Which biaxial strain in the (0001) plane gives CoNi3Si4 (R3) a density of 6.453 g/cm³, within 0.010 g/cm³? Runs with MACE-MPA-0 in MACE 0.3.16 settle it. The available settings are -2, -1, 0, +1 and +2 %, and no others can be run.

The first run, at 0 %, gives 6.526 g/cm³.

The current value is too high. It is known that stretching a crystal usually lowers its density. This points to +2 %, and the run there gives 6.390 g/cm³.

The last two results, joined by a straight line, hit the target at about +1.1 %. A run at +1 %, the nearest setting, gives 6.457 g/cm³.

That result is close enough to 6.453 g/cm³. The search stops after three runs.